At which share of Te replaced by S does the bulk modulus of AlTe (rock salt) come to 68 GPa, within 1 GPa? I tried to answer this with PBEsol calculations in VASP. I could only run the calculations at 0, 25, 50, 75 and 100 %, so the answer has to come from those settings.

The first calculation, at 75 %, comes out at 74 GPa. Since the value is too high and one run cannot show the direction, I added a run at 25 %. It gives 63 GPa. By a straight line through the last two points, the target should lie around 48 %. At 50 %, the nearest setting, the result is 67 GPa. This is within the tolerance, so the search is over.